For YAl2GaN4 (P-42m), the shear strain between [110] and [001] is to be found at which the effective hole mass comes to 1.777 mₑ ± 0.010 mₑ. Each setting is calculated with RPBE in SIESTA 5.4.2. All calculations start from structures that were relaxed earlier with PBEsol. The possible settings for a run are limited to 0, +1.8, +3.6 and +5.4 %, so the answer has to be found among these values.

Starting at 0 %, the result is 1.536 mₑ. At the outer end of the range, the first run fell short of the target. This leaves one direction open, and the protocol continues with +1.8 %. The value obtained there is 1.562 mₑ.

Since the last step fell short, the search continues in the same direction to +5.4 %, which gives 1.775 mₑ. That is within the tolerance, and no further run is needed.